Among 10 films that contain selenium, we looked for one with an ionisation energy of 6.08 eV, allowing 0.06 eV, and evaluated the candidates one by one with r2SCAN in VASP.

The table below lists the band gap of each candidate, as known from earlier calculations.

| candidate | crystal structure | film | band gap (eV) |
|---|---|---|---|
| ZnPbSeS(10-10) | P6_3mc | 6.8 Å | 2.30 |
| ZnCd2TeSe2(11-20) | P3m1 | 4.4 Å | 2.39 |
| Pb2TeSe(110) | P4mm | 6.3 Å | 1.36 |
| BeAg2SnSe4(100) | I-4 | 8.8 Å | 1.17 |
| Zn2SeS(11-20) | P3m1 | 9.7 Å | 2.73 |
| Zn2BeSeS2(010) | Imm2 | 22.2 Å | 3.19 |
| ZnHgSe2(11-20) | R3m | 10.4 Å | 1.20 |
| PdAsSe(110) | P2_13 | 4.3 Å | 0.18 |
| SnPbTeSe(100) | P4/nmm | 6.6 Å | 0.41 |
| KSeCN(010) | Pbcm | 10.0 Å | 4.25 |

For films that contain selenium, earlier results show a higher ionisation energy mostly where the band gap is larger, so this trend guides the search. A first calculation for ZnPbSeS(10-10) yields an ionisation energy of 5.59 eV. The result is under the target, so the next choice was Zn2BeSeS2(010), with its larger band gap of 3.19 eV. It gives 6.07 eV. This is within the tolerance, so the crystal sought has been found after two runs.